Screening of films that contain tin for surface energy

For 13 films that contain tin, the question is which one reaches a surface energy of 0.20 J/m² within 0.04 J/m². One candidate after another is calculated with PET-OMat-S, using UPET 0.3.1. Values of the mean nearest-neighbour distance, taken from earlier calculations, are shown for every candidate in the table.

\begin{tabular}{lrrr}
\hline
candidate & crystal structure & film & mean nearest-neighbour distance (Å) \\
\hline
CoSn(10-10) & P6/mmm & 15.1 Å & 2.58 \\
MgSnAs2(110) & I-42d & 6.5 Å & 2.61 \\
SnPbTeS(11-20) & R3m & 6.6 Å & 2.75 \\
GeSn4Te5(100) & I4 & 19.7 Å & 2.95 \\
Na6ZnSn2(010) & C2/m & 10.9 Å & 2.95 \\
Li2AgSn2(001) & I4\_1/amd & 19.8 Å & 2.78 \\
Cu3Sn(100) & Pmmn & 8.7 Å & 2.63 \\
InSn(010) & C2/m & 5.7 Å & 2.96 \\
HfSnS4(110) & Imma & 5.1 Å & 2.41 \\
SnPb4Te5(11-20) & R-3m & 9.1 Å & 3.06 \\
Hf4ZnSn(010) & C2/m & 7.3 Å & 2.91 \\
Si2Ge2SnC(100) & Imm2 & 5.6 Å & 2.10 \\
PdPt2Sn6(10-10) & P-3m1 & 15.7 Å & 2.78 \\
\hline
\end{tabular}

For films that contain tin, earlier results indicate that the surface energy is mostly lower where the mean nearest-neighbour distance is larger. This trend guides the choice.

1. As a starting point, PdPt2Sn6(10-10) is calculated, giving a surface energy of 0.59 J/m².
2. A larger mean nearest-neighbour distance is needed after this high result, and InSn(010), at 2.96 Å, is calculated next, giving 0.29 J/m².
3. From a straight line through the two latest points, a mean nearest-neighbour distance of about 3.01 Å is expected to meet the target. Next comes SnPb4Te5(11-20), whose mean nearest-neighbour distance of 3.06 Å is the closest available, with a result of 0.18 J/m².

Since its value falls within the tolerance, this crystal is the one sought.